Ga7Te10 (R32): finding the right pressure for a target effective hole mass

What pressure puts the effective hole mass of Ga7Te10 (R32) at 1.858 mₑ? Within 0.100 mₑ is good enough. We try settings one by one with r2SCAN in VASP. We can't pick any setting we like. We can run at 0, 2, 4, 6 and 8 GPa, and only there.

First run: 0 GPa. Result: 2.088 mₑ. The first run used the extreme setting. Its value came out too high. That leaves one direction. We try 2 GPa and get 1.581 mₑ. We cannot meet the target of 1.858 mₑ with any setting. The two neighbours 0 GPa and 2 GPa bracket it. Each one misses. The closer one is 0 GPa, at 2.088 mₑ. Straight-line interpolation gives about 0.9 GPa.